Among 13 crystals of four elements, is there one whose formation energy comes to -0.494 eV/atom, within 0.100 eV/atom? The formation energy of each candidate is worked out in turn, using MACE-MPA-0 in MACE 0.3.16. The mean nearest-neighbour distance of every candidate is known from earlier calculations and is listed here.

```
candidate    structure  mean nearest-neighbour distance (Å)
TiCrAlC          P-6m2                                2.204
K4ZnCd3O6           P1                                2.275
LiReBiSb        I4/mmm                                2.894
Ta3Nb3C5N           Pm                                2.152
HfTaMoSi6           P2                                2.572
SrLa2SnO6          R32                                2.170
AlIn5As5N           Pm                                2.480
AlGa2In3Sb6       P31m                                2.728
HfTiNb2O8        I-42m                                1.972
Zr2AuPO6        P4/mmm                                2.206
Si2Ge3Pb2C        Pmm2                                2.255
MnAu2SnS4        I-42m                                2.420
Mg2Sn2SeS3          Pm                                2.735
```

Previous results for crystals of four elements suggest a useful rule: where the mean nearest-neighbour distance is larger, the formation energy is mostly higher too. The search makes use of this.

Beginning with HfTiNb2O8, we obtain a formation energy of -2.946 eV/atom.

Since the value is below the target, a crystal with a larger mean nearest-neighbour distance comes next. HfTaMoSi6, whose mean nearest-neighbour distance is 2.572 Å, yields -0.437 eV/atom.

That settles it: this is the crystal that meets the target of -0.494 eV/atom.